I looked for a crystal among 10 crystals of space group P6/mmm with a maximum zone-centre phonon frequency without LO shift of 1053.4 cm⁻¹, give or take 30.0 cm⁻¹. Each candidate was calculated in turn with PET-OMAD-S in UPET 0.3.1. I had the mean atomic mass for every candidate beforehand. Here it is:

| candidate | mean atomic mass (u) |
|---|---|
| Zn2Cd | 81.06 |
| SrPd5 | 103.29 |
| LaLuRu6Si4 | 86.05 |
| TaAl2 | 78.30 |
| KYCu10 | 63.62 |
| LaH2Cl | 44.09 |
| WSe3 | 105.19 |
| WMoO6 | 46.97 |
| KYAu10 | 174.81 |
| CdAgC12 | 26.03 |

The choice follows a trend seen earlier among crystals of space group P6/mmm, where a higher mean atomic mass mostly goes with a lower maximum zone-centre phonon frequency without LO shift.

1. First candidate: WMoO6, with 985.9 cm⁻¹.
2. That is too low, so next is a crystal with a lower mean atomic mass: LaH2Cl, with 44.09 u. It gives 1044.6 cm⁻¹.

That is close enough to 1053.4 cm⁻¹, so the search ends with this crystal.